Which of 13 crystals of space group C2/m has a bulk modulus of 43 GPa, within 5 GPa? Candidates were calculated one after another with r2SCAN in the unnamed plane-wave code.

As a starting point, the following table gives the volume per atom of each candidate from earlier calculations.

```
candidate,volume per atom (Å³)
CaMg2Hg3O6,14.51
GdGa3O6,12.51
MgTa2O6,12.36
Ti2NiS4,16.02
TaWSi4,13.94
Ca2Mg4Te3S3,24.40
Y2Sc3InN6,12.69
Al3Cu,14.69
Si3Ge,20.73
Si3Sn,23.28
BaMg2Hg3O6,16.03
Y2Sc3GaN6,12.21
Y2Sc3AlN6,12.01
```

Guided by earlier results for crystals of space group C2/m, candidates were chosen on the basis that a larger volume per atom mostly goes with a lower bulk modulus among them.

Starting with GdGa3O6, we obtain a bulk modulus of 137 GPa. With the value above the target, we turned to Si3Ge, whose volume per atom is larger at 20.73 Å³, giving 91 GPa. Next, Ca2Mg4Te3S3 was chosen for its larger volume per atom of 24.40 Å³, since the previous value was too high. It yields 46 GPa. With this result within the tolerance, the crystal meets the target of 43 GPa, and no further candidates were examined.